## A search of crystals of space group F222 for a chosen formation energy

A formation energy of −0.37 eV/atom, within 0.02 eV/atom, is sought among 14 crystals of space group F222. The formation energy of each candidate is obtained separately from a PBE calculation in Quantum ESPRESSO 7.5.

The table below lists the mean nearest-neighbour distance for each candidate, taken from earlier calculations.

| candidate | mean nearest-neighbour distance (Å) |
|---|---|
| HfTiSi4 | 2.60 |
| TaSiGe | 2.59 |
| Cd2CuAuPb2 | 2.91 |
| HfTaSi4 | 2.60 |
| ZrTiSi4 | 2.61 |
| TiTaSi4 | 2.55 |
| Cd2AuPtPb2 | 2.93 |
| NbNiSi4 | 2.60 |
| TiNbGe4 | 2.65 |
| TiSiGe | 2.60 |
| Cd2AgAuPb2 | 2.98 |
| TiWSi4 | 2.51 |
| TiMoSi4 | 2.52 |
| Na4SeSO8 | 1.81 |

Among crystals of space group F222, a larger mean nearest-neighbour distance has generally gone together with a higher formation energy in earlier results, which helps to decide which candidate to try. The first candidate is TiMoSi4, with a calculated formation energy of −0.51 eV/atom. To bring the result up, a crystal with a larger mean nearest-neighbour distance is needed, and ZrTiSi4, with a mean nearest-neighbour distance of 2.61 Å, gives −0.53 eV/atom. The rule of thumb fails for ZrTiSi4, whose result lies further from the target than before. Evidently the mean nearest-neighbour distance is not the only factor, and the search proceeds. Since the result lies below the target, the next candidate should have a larger mean nearest-neighbour distance. The crystal TiNbGe4, with 2.65 Å, gives −0.38 eV/atom. The value is close enough to the target of −0.37 eV/atom, so the search ends with this crystal.